### Finding the pressure that gives Ga8Se5S3 (P3m1) a target lattice parameter c

This workflow looks for the pressure that brings the lattice parameter c of Ga8Se5S3 (P3m1) to 32.049 Å, with a tolerance of 0.040 Å. The calculations use MACE-MPA-0+D3(BJ) in MACE. The set of settings for which runs can be carried out is fixed to 0, 0.5, 1 and 2 GPa.

The search starts at 0 GPa, where the result is 32.263 Å.
So far the value is too high. It is known that pressure usually shortens the lattice parameters, and this points to 1 GPa as the next setting. The run there returns 31.826 Å.
A straight line through the last two runs reaches the target at about 0.49 GPa. The nearest available setting is 0.5 GPa, which gives 32.029 Å.
That is close enough to the target of 32.049 Å, and the search stops after three runs.